**Finding a target elastic constant C12 among crystals of space group I4mm**

We search 12 crystals of space group I4mm for one whose elastic constant C12 equals 27.15 GPa within 4.00 GPa. Each candidate requires a calculation with PBE, carried out in the unnamed code. For each candidate, the formation energy has already been calculated. These values are collected in the following table.

| candidate | formation energy (eV/atom) |
|---|---|
| ZrHfCrN3 | -1.2600 |
| LaAl3Pt | -0.8570 |
| CuAg2Mo2 | 0.4002 |
| YTaGa6 | -0.2956 |
| ZrTiPb2O6 | -2.3768 |
| Ca4BiPO | -1.5967 |
| MoSiGe | -0.2898 |
| WSiGe | -0.1042 |
| LaAl3Pd | -0.7138 |
| AlCuAg | -0.1051 |
| HfPdBi | -0.3284 |
| Li3AgBrCl3 | -1.4313 |

For crystals of space group I4mm, earlier results indicate that a higher formation energy mostly goes with a higher elastic constant C12, and the choice of candidates is guided by this.

The search opens with LaAl3Pt. Its elastic constant C12 is 49.77 GPa. This is too high, so a crystal with a lower formation energy is chosen next: ZrHfCrN3, with a formation energy of -1.2600 eV/atom. It gives 151.53 GPa. This departs from the rule of thumb: ZrHfCrN3 lies further from the target. The formation energy is thus not the only factor, and the search proceeds. Since the value lies above the target, Ca4BiPO follows, with its lower formation energy of -1.5967 eV/atom. It yields 29.14 GPa. This agrees with the target of 27.15 GPa within the tolerance, which identifies the crystal sought after three runs.